Here is how I searched 12 films with (11-20) faces for an ionisation energy of 6.179 eV, within 0.100 eV. The runs used HSE06@PBE in GPAW 26.7.0, one candidate at a time. I didn't relax the structures with the method used here. They had been relaxed with r2SCAN beforehand. These are the band gaps from earlier calculations, one per candidate.

```
candidate         crystal structure    film  band gap (eV)
SnPbTeSe(11-20)                 R3m   8.8 Å          1.297
GaP(11-20)                 wurtzite   3.8 Å          2.725
ZnBeCdSe3(11-20)               P3m1   7.9 Å          2.850
AlInO3(11-20)                   R3m   8.1 Å          3.150
AlGaInAs3(11-20)               P3m1   4.2 Å          2.406
In2AsP(11-20)                   R3m   4.2 Å          2.307
AlGa2AsP2(11-20)               P3m1   7.9 Å          1.905
AlAs(11-20)                wurtzite  18.0 Å          2.174
SrZn2N2(11-20)                P-3m1   7.1 Å          1.399
MgHfIn2O6(11-20)              P-3m1   3.5 Å          3.589
InAlN2(11-20)                  P3m1   6.6 Å          1.912
KYS2(11-20)                    R-3m   4.1 Å          4.091
```

The choice follows a trend seen for films with (11-20) faces: where the band gap is larger, the ionisation energy is mostly higher too. AlGaInAs3(11-20) came first, with a result of 5.747 eV. The result was below the target. So I went to a larger band gap and chose ZnBeCdSe3(11-20) (2.850 eV). That gave 6.393 eV. A straight line through the last two results puts the target at a band gap of about 2.703 eV. Of those left, GaP(11-20) comes nearest, at 2.725 eV. It gave 6.247 eV. This one fits, so I stopped here.